The question was which of 10 crystals of space group Imma that contain oxygen had a minimum direct gap of 0.4 eV, within 0.1 eV. The minimum direct gap was calculated with LDA in SIESTA 5.4.2, one candidate at a time. For every candidate, the mean atomic mass had been known beforehand. The values are given below.

| candidate | mean atomic mass (u) |
|---|---|
| MgSnO2 | 43.8 |
| MgSi2O4 | 20.6 |
| MgAl2O4 | 20.3 |
| Mg2HfO4 | 41.6 |
| ZnCdSiO4 | 38.6 |
| MgGe2O4 | 33.4 |
| ZnCdGeO4 | 44.9 |
| ZnCdSnO4 | 51.5 |
| MgSn2O4 | 46.5 |
| Mg2SnO4 | 33.0 |

Earlier results for crystals of space group Imma that contain oxygen had shown that those with a higher mean atomic mass mostly had a smaller minimum direct gap, and this guided the choice. Starting with Mg2SnO4, the calculation gave 2.6 eV. Since the result was too high, the search moved to MgSn2O4, a crystal with a higher mean atomic mass of 46.5 u. Its value was 1.5 eV. This was too high, so a crystal with a higher mean atomic mass was taken next: ZnCdSnO4, whose mean atomic mass was 51.5 u. It gave 0.4 eV. This result met the target of 0.4 eV within the tolerance, so the crystal sought had been identified after three runs.